We want to find the biaxial strain in the (001) plane at which the band gap of Tl2SnCl6 (Fm-3m) reaches 2.93 eV, within 0.02 eV. We answer this with calculations using r2SCAN in VASP. The runs are limited to -3.6, -2.4, -1.2 and 0 %.

We start at −2.4 %. The result is 2.79 eV. The value is too low. With only one run, we do not know which direction helps. We try −3.6 % next and get 2.70 eV. We draw a straight line through the last two results. It meets the target at about −0.5 %. So we run at 0 %, the closest available setting, and get 2.96 eV. The target falls between the runs at −2.4 % and 0 %. The next run is at −1.2 %, in between. It gives 2.88 eV. Between −1.2 % and 0 % there is no other setting. The target of 2.93 eV lies between their results, but neither is within the tolerance. The closest is 0 %, with 2.96 eV. A linear estimate gives about −0.4 %.